The question is which of 14 crystals of space group Cm has a volume per atom of 12.018 Å³, within 0.700 Å³. We calculate the volume per atom for one candidate at a time, with PET-OMAD-S in UPET.

The following table gives the known mean atomic mass of the candidates.

| candidate | mean atomic mass (u) |
|---|---|
| TaWMo3 | 131 |
| GaIn4Sb3As2 | 104 |
| GaInO3 | 47 |
| AlGa2InAsN3 | 50 |
| GeC | 42 |
| Hf2CoNi3Si4 | 70 |
| TaW3Si7Ge | 83 |
| AlGa7As8 | 70 |
| Ge4TeSeS2 | 70 |
| Si3GeSn2 | 66 |
| Zn3Cd5Te8 | 111 |
| WMo2TeO12 | 43 |
| In7As3P4 | 82 |
| Zn2Cd3Se3S2 | 77 |

The choice is guided by earlier results for crystals of space group Cm. In those, crystals with a higher mean atomic mass mostly show a larger volume per atom.

1. The first candidate is Ge4TeSeS2. Its volume per atom comes out as 22.105 Å³.
2. We are above the target and go to a lower mean atomic mass: the calculation for WMo2TeO12, with a mean atomic mass of 43 u, yields 14.209 Å³.
3. That is too high, so a crystal with a lower mean atomic mass is next: GeC, with a mean atomic mass of 42 u. It gives 12.313 Å³.

This crystal is therefore the one we were looking for, and the search ends after three runs.